Calculations with HSE06@PBE in GPAW 26.7.0 serve to establish the biaxial strain in the (11-20) plane at which Si3N4 (P31c) attains a band gap of 6.08 eV, within 0.01 eV. Structural relaxation preceded the calculations and was carried out with PBEsol. The available runs are restricted to the settings -1.5, -1, -0.5 and 0 %.

A first calculation at 0 % gives 6.13 eV. Because the initial run was made at the extreme setting and its value was too high, the search could continue in one direction only. At −0.5 % the value is 6.08 eV. This meets the target: at −0.5 %, the result is 6.08 eV.